Films with (11-20) faces: selection by ionisation energy

Which of 11 films with (11-20) faces has an ionisation energy of 6.20 eV, within 0.05 eV? The ionisation energy is calculated with HSE06 in VASP 6.6.1, one candidate at a time. The crystal structures had been relaxed beforehand with a different method, PBEsol. Values of band gap from prior calculations are available for all candidates:

| candidate | crystal structure | film | band gap (eV) |
|---|---|---|---|
| Al3GaSb4(11-20) | R3m | 8.7 Å | 1.254 |
| Tl2BrCl(11-20) | R-3m | 4.5 Å | 4.517 |
| Al3Sb2As(11-20) | P3m1 | 4.2 Å | 2.231 |
| SnC(11-20) | wurtzite | 5.3 Å, H-capped | 3.924 |
| AlGaSbP(11-20) | P3m1 | 16.4 Å | 1.096 |
| Sn2TeSe(11-20) | R-3m | 4.3 Å | 1.521 |
| AlInSbP(11-20) | P3m1 | 8.5 Å | 2.006 |
| CdHgTeSe(11-20) | – | 9 Å, Se at the surface | 1.421 |
| AlGaInSb3(11-20) | P3m1 | 8.9 Å | 1.296 |
| Al2AsP(11-20) | R3m | 5.9 Å | 0.938 |
| CuCl(11-20) | wurtzite | 3.7 Å | 3.324 |

The choice is guided by earlier results for films with (11-20) faces: in these, a larger band gap mostly accompanies a higher ionisation energy.

First, Sn2TeSe(11-20) is calculated, giving 5.09 eV.

Since the result is too low, Tl2BrCl(11-20) is chosen next for its larger band gap of 4.517 eV. The result is 6.38 eV.

A linear estimate places the target at a band gap of about 4.099 eV. Among the remaining candidates, SnC(11-20) is nearest with 3.924 eV, and its result is 5.56 eV.

Status: no match. Wanted band gap: between 3.924 eV and 4.517 eV, as inferred from the results so far and the search rule. Untried candidates in that range: none. Closest result: Tl2BrCl(11-20), 6.38 eV.